This search looks for the pressure at which the mean nearest-neighbour distance of Nb3Sb (Pm-3n) equals 2.669 Å within 0.002 Å. Each run is a WC calculation in GPAW. In this workflow I am limited to the settings 0, 3, 6 and 9 GPa.

The first run, at 0 GPa, gives 2.696 Å. At this point the result was too high. It is known that pressure usually brings the atoms closer together, so the next run used 3 GPa and gave 2.682 Å. A linear estimate from the last two runs puts the target near 5.8 GPa, so I run at 6 GPa, the closest setting available. It gives 2.669 Å. The value is within the tolerance, which completes the search in three runs.